Among 11 crystals of space group P3m1, we look for one with a density of states near the Fermi level of 0.357 states/eV per atom, within 0.030 states/eV per atom. The density of states near the Fermi level is calculated for one candidate at a time with PBEsol in SIESTA 5.4.2. Previous calculations have established the volume per atom of every candidate. These values are collected in the following table.

| candidate | volume per atom (Å³) |
|---|---|
| CoRhBiAs | 17.2 |
| B2SbN | 12.0 |
| Ga2InAs2N | 20.8 |
| TiNb2WC4 | 12.4 |
| MnFe2Co | 10.0 |
| TiMoCN | 10.1 |
| AlBSbP | 18.0 |
| ZnSiSb2 | 28.0 |
| Ti3Ta2Cu5 | 14.5 |
| Cu2AuSn | 16.5 |
| AlInSbN | 21.7 |

The choice of candidates is guided by what earlier results show for crystals of space group P3m1: a larger volume per atom usually comes with a lower density of states near the Fermi level.

First in line is ZnSiSb2, with a result of 0.293 states/eV per atom. The result is below the target. Turning to a crystal with a smaller volume per atom, we pick AlInSbN (21.7 Å³) and get 0.228 states/eV per atom. With AlInSbN, the value went the wrong way despite the rule of thumb. Clearly the volume per atom is not the only factor, and the search continues. To bring the value up toward the target, we take Ga2InAs2N, with a smaller volume per atom of 20.8 Å³. Its result is 0.122 states/eV per atom. Contrary to what the volume per atom suggested, Ga2InAs2N takes the result further from the target. The rule of thumb has its limits, and we carry on. To bring the value up toward the target, we take CoRhBiAs, with a smaller volume per atom of 17.2 Å³. Its result is 0.695 states/eV per atom. A linear estimate from the two latest results suggests a volume per atom of roughly 19.3 Å³. Among those not yet tried, AlBSbP is nearest, with 18.0 Å³. Its result is 0.347 states/eV per atom. That result lies within the tolerance, which makes this crystal the one being sought. The search ends after five runs.